Screening crystals of space group R3m that contain phosphorus for a target volume per atom

The task was to identify which of 13 crystals of space group R3m that contain phosphorus has a volume per atom of 22.16 Å³ within 0.40 Å³. The volume per atom was computed successively for individual candidates with MACE-MPA-0 in MACE 0.3.16.

The candidates and their previously known mean atomic mass are as follows.

| candidate | mean atomic mass (u) |
|---|---|
| In4As3P | 89 |
| Al5AsP3N | 32 |
| Al8P7N | 28 |
| In5AsP3N | 76 |
| Al2In3As3P2 | 69 |
| In5AsP4 | 77 |
| AlIn4P5 | 64 |
| ZrHf4PC4 | 88 |
| Ga5AsP3N | 53 |
| Hg2PCl | 117 |
| Al2AsP | 40 |
| Al2In2As3P | 67 |
| Al4GaP5 | 33 |

Earlier results establish a tendency within crystals of space group R3m that contain phosphorus: those with a higher mean atomic mass mostly have a larger volume per atom. The candidates were chosen with this in mind.

The first candidate, In5AsP3N, gives a volume per atom of 24.91 Å³.

The value lies above the target. The next candidate, AlIn4P5, has a lower mean atomic mass of 64 u and gives 25.39 Å³.

The result for AlIn4P5 runs counter to the rule of thumb, and the mean atomic mass therefore cannot be the only consideration. To lower the result, we selected a crystal with a lower mean atomic mass: Al2AsP, at 40 u. Its calculation yields 21.93 Å³.

The result lies within the tolerance, and this crystal is therefore the one sought.